Reaching a target lattice parameter c in BaNiO2 (Cmcm) by adjusting the share of Ni replaced by Al

We seek the share of Ni replaced by Al at which BaNiO2 (Cmcm) has a lattice parameter c of 4.6678 Å, to within 0.0040 Å. The answer comes from r2SCAN calculations run in the unnamed code. No settings other than 0, 6.25, 12.5 and 25 % can be run.

The initial run is made at 0 % and gives 4.7503 Å.

The first run used an extreme setting, and its value was too high. Only settings on one side therefore remain. The next run uses 6.25 %. It gives 4.7266 Å.

A straight line through the last two runs reaches the target at about 21.8 %. The nearest available setting is 25 %, which gives 4.6662 Å.

This meets the target of 4.6678 Å within the tolerance. Three runs were needed in total.

The table below lists all runs described above. They appear in the order in which they were made.

<table>
<tr><th>share replaced (%)</th><th>c (Å)</th></tr>
<tr><td>0</td><td>4.7503</td></tr>
<tr><td>6.25</td><td>4.7266</td></tr>
<tr><td>25</td><td>4.6662</td></tr>
</table>